**Finding the biaxial strain in the (0001) plane that gives Al2PN (R3m) a chosen maximum zone-centre phonon frequency without LO shift**

Our goal: tune the biaxial strain in the (0001) plane until the maximum zone-centre phonon frequency without LO shift of Al2PN (R3m) comes to 633.2 cm⁻¹, to within 0.8 cm⁻¹. Each run is a MACE-MPA-0 calculation done in MACE. Keep in mind that runs are possible only at -3, -1.5, 0, +1.5 and +3 %, and at no other setting.

A first run at 0 % gives 637.9 cm⁻¹.

That is too high, and from one run we can't tell which way to go. So we try +3 % as well, which gives 644.1 cm⁻¹.

Wrong direction. We turn around and try -1.5 %, which gives 633.3 cm⁻¹.

That falls within the tolerance, so we are done.